# Finding a crystal with a target ionisation energy among films that contain nitrogen

The question is which of 12 films that contain nitrogen has an ionisation energy of 5.2 eV, within 0.1 eV. The ionisation energy is calculated for one candidate at a time with PBE in CP2K 2026.2. For each candidate we already have the band gap from earlier calculations:

| candidate | crystal structure | film | band gap (eV) |
|---|---|---|---|
| ScAlN2(100) | C2/m | 6.6 Å | 1.248 |
| ZnSiN2(11-20) | R3m | 4.6 Å | 1.020 |
| AlN(0001) | P6_3/mmc | 18.8 Å | 3.379 |
| Sc3AlInN5(010) | Imm2 | 6.8 Å | 1.229 |
| Lu2Si3N4O3(100) | P-42_1m | 3.8 Å | 2.514 |
| SrSiN2(010) | P2_1/c | 3.6 Å | 1.497 |
| Ca2HN(11-20) | P-3m1 | 7.0 Å | 0.908 |
| AlGaAsN(11-20) | P3m1 | 3.5 Å | 2.174 |
| ScN(110) | rock salt | 9.6 Å | 0.500 |
| Sc3AlIn2N6(100) | C2/m | 6.8 Å | 1.390 |
| AlGaB2N4(010) | – | 10 Å, Ga at the surface | 1.584 |
| YSc4N5(100) | C2/m | 9.4 Å | 0.639 |

In films that contain nitrogen, the band gap and ionisation energy have tended to move together in earlier results: a larger band gap mostly means a higher ionisation energy. That guides the search.

I started with SrSiN2(010), whose ionisation energy comes out as 3.0 eV. Too low, so the next choice is AlN(0001), whose band gap is larger at 3.379 eV. The result is 5.2 eV. This crystal matches the target within tolerance, which ends the search.